### Matching a target effective hole mass among crystals that contain lithium

Among 12 crystals that contain lithium, we look for one with an effective hole mass of 1.322 mₑ, within 0.070 mₑ, calculating each candidate separately with LDA in SIESTA.

Earlier calculations give the band gap for every candidate, as shown in the table.

| candidate | band gap (eV) |
|---|---|
| LiScZr2O6 (C2/m) | 3.3 |
| Li3As (P6/mmm) | 0.8 |
| Li4I3Cl (P3m1) | 4.2 |
| Li2As3 (C2/m) | 0.5 |
| LiSi2N3 (Cmc2_1) | 4.9 |
| Li3P (P6/mmm) | 0.8 |
| Li2TaNbO6 (R-3) | 2.8 |
| Li7TaS6 (R3) | 1.1 |
| NaLiMg2F6 (Amm2) | 7.0 |
| Li3N (P6/mmm) | 1.2 |
| LiGaS2 (P3m1) | 0.6 |
| NaLiTe (P4/nmm) | 2.3 |

The choice here is guided by earlier results for crystals that contain lithium: a larger band gap mostly comes with a larger effective hole mass. Calculating NaLiMg2F6 first gives an effective hole mass of 2.198 mₑ. The result lies above the target. The next candidate therefore has a smaller band gap: LiSi2N3, at 4.9 eV, which gives 2.529 mₑ. Contrary to the rule of thumb, LiSi2N3 took the value further from the target. The band gap is clearly not all that counts, and the search continues. To bring the value down, the search moves to a smaller band gap. With 1.2 eV, Li3N is chosen, and it gives 1.335 mₑ. With this result, the search has found its crystal after three runs.